### On the volume per atom of crystals of space group P-4m2 and the search for a target value

Among 11 crystals of space group P-4m2, we seek one with a volume per atom of 22.9 Å³ within 0.5 Å³. The volume per atom is calculated for one candidate at a time with MACE-MPA-0 in MACE 0.3.16. The following table gives the known mean atomic mass for all candidates.

| candidate | mean atomic mass (u) |
|---|---|
| V2CoNiSi2 | 46 |
| HfSnO4 | 60 |
| Zn2SO | 45 |
| HfSnSe4 | 102 |
| La2CuAgGe4 | 92 |
| HfSnS4 | 71 |
| InAu2Sn2Sb | 145 |
| AlGaInSb3 | 96 |
| Au2PdSn2Sb | 143 |
| GaBAs2 | 58 |
| Co3Cu3Pt2 | 95 |

As earlier results for crystals of space group P-4m2 show, candidates whose mean atomic mass is higher usually have a volume per atom that is larger as well. The search is steered by this trend.

We begin with GaBAs2, for which the volume per atom comes out as 18.5 Å³. This result is too low, so a crystal with a higher mean atomic mass is chosen next: La2CuAgGe4, with a mean atomic mass of 92 u. It gives 22.8 Å³. With this result, the desired crystal has been found after two runs in total.